The target is a maximum gap near the Fermi level of 0.194 eV within 0.040 eV. Candidates are 12 point defects in crystals that contain vanadium, calculated successively with PBEsol in GPAW. Earlier calculations give the distance to the site's neighbours of each candidate:

| candidate | crystal structure | defect | mean distance to neighbours (Å) |
|---|---|---|---|
| Li7VAs4 | C2/c | Si-doped, cell of 24 atoms | 2.631 |
| VInC2 | Cm | 25% Hf, +1.5% biaxial strain in the (11-20) plane | 2.160 |
| Ta3VO10 | Pm | 10% F | 1.992 |
| YVO4 | I4_1/amd | Hf-doped, cell of 36 atoms | 1.927 |
| RbVF3 | cubic perovskite | Sn-doped, cell of 40 atoms | 2.241 |
| VCoNiSi3 | R3m | Ta-doped, cell of 24 atoms | 2.380 |
| VAlSe4 | I-4 | Ti-doped, cell of 30 atoms | 2.385 |
| VAlC2 | R3m | Pb-doped, cell of 28 atoms | 2.221 |
| VGaC2 | R3m | W-doped, cell of 28 atoms | 1.970 |
| VCu3Se4 | P-43m | Zn-doped, cell of 32 atoms | 2.423 |
| VTl3Se4 | I-43m | 25% As | 2.427 |
| VF2 | P4_2/mnm | H-doped, +0.5% biaxial strain in the (001) plane, cell of 24 atoms | 1.933 |

The choice is guided by earlier results for point defects in crystals that contain vanadium: those with a larger distance to the site's neighbours mostly have a smaller maximum gap near the Fermi level.

The calculation begins with H-doped VF2 and yields 0.435 eV.

Too high. A larger distance to the site's neighbours is needed, so Ta3VO10 with 10% F (distance to the site's neighbours 1.992 Å) is calculated, giving 1.282 eV.

Against the rule of thumb, the value for Ta3VO10 with 10% F moved away from the target. The distance to the site's neighbours is therefore only a partial guide, and the search proceeds. To lower the result, the next candidate has a larger distance to the site's neighbours: Ti-doped VAlSe4 at 2.385 Å, yielding 0.352 eV.

The linear estimate is a distance to the site's neighbours of about 2.452 Å. VTl3Se4 with 25% As, whose distance to the site's neighbours is 2.427 Å, comes nearest and gives 0.204 eV.

This crystal fulfils the requirement, and the search is complete after four runs.